To find a crystal among 8 sheets that contain magnesium whose in-plane Young's modulus is 35.8 N/m, within 0.2 N/m, we run PET-MAD-S 1.6 calculations in UPET for one candidate at a time.

Earlier calculations give the mean nearest-neighbour distance for every candidate, as listed in the following table.

| candidate | mean nearest-neighbour distance (Å) |
|---|---|
| Mg3Br5Cl | 2.61 |
| MgBr2 | 2.68 |
| MgO | 1.99 |
| Mg3BrCl5 | 2.52 |
| MgCl2 | 2.51 |
| Mg3Br4Cl2 | 2.59 |
| MgSnS2 | 2.48 |
| MgI2 | 2.93 |

In earlier results for sheets that contain magnesium, the mean nearest-neighbour distance and the in-plane Young's modulus mostly move in opposite directions, those with a larger mean nearest-neighbour distance having a lower in-plane Young's modulus. We follow this trend in choosing.

Starting with MgI2, we obtain 29.8 N/m. The value lies below the target, so the next candidate should have a smaller mean nearest-neighbour distance. We choose MgBr2 (2.68 Å) and obtain 34.2 N/m. Joining the two most recent results by a straight line, the target should lie at a mean nearest-neighbour distance of roughly 2.59 Å. We therefore try Mg3Br4Cl2 (2.59 Å) and obtain 35.9 N/m. The result agrees with 35.8 N/m within the tolerance, so this is the crystal that was sought.